Using PET-OMat-S in UPET 0.3.1, I look for the biaxial strain in the (010) plane at which ZnCdO2 (Pmc2_1) reaches a density of 5.884 g/cm³, within 0.005 g/cm³. The settings I can compute are limited to 0, +0.75, +1.5 and +2.25 %.

The first run, at 0 %, gives 5.983 g/cm³. Result so far: too high. It is known that stretching a crystal usually lowers its density, which points to +0.75 %. That run gives 5.948 g/cm³. The linear estimate from the last two runs is about +2.12 %. I run the closest setting, +2.25 %, and get 5.885 g/cm³. This meets the target within the tolerance, which ends the search after three runs.